## Candidates among crystals that contain gallium for a set maximum zone-centre phonon frequency without LO shift

We want a crystal among 11 crystals that contain gallium whose maximum zone-centre phonon frequency without LO shift is 512 cm⁻¹ to within 20 cm⁻¹. Each candidate is calculated separately with MACE-MPA-0 in MACE.

Each candidate's bulk modulus is already available from earlier calculations, as shown here.

```
candidate             bulk modulus (GPa)
ScGaN2 (P3m1)                     105.22
GaIn3SbAs3 (Pmm2)                  49.50
Ga4BSb2As3 (R3m)                   62.63
Al4Ga (I4/mmm)                     77.17
Al2GaBSb4 (Pmm2)                   57.48
YAlGaN3 (Cm)                      149.13
Ga2Pt (antifluorite)               89.56
Ga3InAsN3 (Amm2)                   90.60
BaSrGa2As2 (Pm)                    43.53
Y2AlGa2N5 (R-3m)                  175.45
Ga3B2SbAs3N3 (P31m)                71.44
```

Earlier calculations on crystals that contain gallium show bulk moduli and maximum zone-centre phonon frequencies without LO shift rising mostly together: a higher bulk modulus tends to come with a higher maximum zone-centre phonon frequency without LO shift. The search relies on this.

The first candidate is Al2GaBSb4, with a maximum zone-centre phonon frequency without LO shift of 388 cm⁻¹. Since the value falls short of the target, we pick Ga2Pt, with a higher bulk modulus of 89.56 GPa. Its result is 155 cm⁻¹. The rule of thumb fails for Ga2Pt, whose result is further from the target. Since the bulk modulus does not tell the whole story, the search continues. To raise the value, the next choice has a higher bulk modulus: Y2AlGa2N5, with 175.45 GPa, giving 618 cm⁻¹. A linear estimate from the last two results places the target near a bulk modulus of 155.79 GPa. The closest candidate left is YAlGaN3, at 149.13 GPa, which yields 675 cm⁻¹. YAlGaN3 goes against the rule of thumb, since its result lies further from the target. The bulk modulus alone does not decide the outcome. To bring the value down, the next choice has a lower bulk modulus: ScGaN2, with 105.22 GPa, giving 509 cm⁻¹. ScGaN2 gives 509 cm⁻¹ and thus meets the target of 512 cm⁻¹.